For TiSi6C7 (R3m), we want a uniaxial stress of 3.409 GPa (within 0.700 GPa) and ask which strain along [0001] under uniaxial stress gives it. Calculations with PET-OMat-S in UPET 0.3.1 were used to find out. Our choice was restricted to the settings we could actually run, which were -1.5, -0.75, +0.75 and +1.5 %.

The run at -1.5 % comes out at -6.885 GPa.

So far the value is too low. We know that more stretching needs more tensile stress, so the next step was +0.75 %, which gave 3.274 GPa. That is within the tolerance, so the search stops here.